Using PET-OMat-S in UPET, we calculate the maximum zone-centre phonon frequency without LO shift of 8 crystals of space group P3m1 that contain silver one by one until a value of 276 cm⁻¹, within 6 cm⁻¹, is found.

The candidates and their known mean atomic mass are as follows.

| candidate | mean atomic mass (u) |
|---|---|
| Al3CoNiAg | 51.1 |
| NiAgIr2 | 137.8 |
| In2Ag2Bi | 130.9 |
| Co5Ag6Ir | 94.5 |
| CuAgIr | 121.2 |
| Fe2NiAg | 69.6 |
| In3Ag5Au4 | 139.3 |
| Ni3CuAg2 | 75.9 |

The choice of candidates follows a trend from earlier results for crystals of space group P3m1 that contain silver: a higher mean atomic mass mostly comes with a lower maximum zone-centre phonon frequency without LO shift.

CuAgIr is calculated first and gives a maximum zone-centre phonon frequency without LO shift of 219 cm⁻¹.

This is below the target, so a crystal with a lower mean atomic mass is next: Co5Ag6Ir, with 94.5 u. It gives 263 cm⁻¹.

Being below the target, the result calls for a lower mean atomic mass. The next candidate, Fe2NiAg at 69.6 u, gives 277 cm⁻¹.

It is the crystal that was looked for, and the search ends here.